We are given 9 crystals of four elements and wish to find one whose mean nearest-neighbour distance lies within 0.0300 Å of 2.0262 Å. The mean nearest-neighbour distance is computed for a single candidate at a time, with PBEsol in GPAW 26.7.0.

We start from the following table, which gives the known mean atomic mass of each candidate.

| candidate | structure | mean atomic mass (u) |
|---|---|---|
| ZrSi3SnC3 | P3m1 | 41.28 |
| CaMoPb2O6 | Fm-3m | 64.64 |
| Sn6Te3Se2S | C2/m | 107.09 |
| Rb2AlInSe4 | I-42m | 78.58 |
| Nb2VWC4 | Pmm2 | 58.58 |
| TiTa2VSi4 | Pmm2 | 71.63 |
| CdSnSbCl | Amm2 | 97.08 |
| NaLiGa2Te4 | P-42_1m | 84.97 |
| Hf5TiC2N4 | P-3m1 | 85.03 |

In earlier results for crystals of four elements, those with a higher mean atomic mass have mostly had a larger mean nearest-neighbour distance, so we choose candidates with this in mind.

1. We begin with NaLiGa2Te4, and its mean nearest-neighbour distance is found to be 2.6597 Å.
2. The result is above the target. The next candidate should have a lower mean atomic mass, and ZrSi3SnC3, at 41.28 u, gives 2.0192 Å.

This crystal is therefore the one we wanted, found after two runs.